Worked exercise: using mBJ in VASP 6.6.1, determine the share of Ga replaced by Al for which the band gap of Ga3InSb2As2 (Pm) equals 0.482 eV to within 0.040 eV. The crystal structures had been relaxed beforehand with PBEsol. The settings at which a run can be made are 0, 33.3, 66.7 and 100 %, and none besides.

The first run, at 100 %, gives 1.296 eV. The opening run, at an extreme setting, gave too high a value. That leaves settings on a single side. Next is 33.3 %, with a result of 0.693 eV.

From a linear estimate, about 10 % should hit the target. The closest available setting is 0 %, and its result is 0.475 eV. That result is close enough to the target of 0.482 eV, and the search ends after three runs.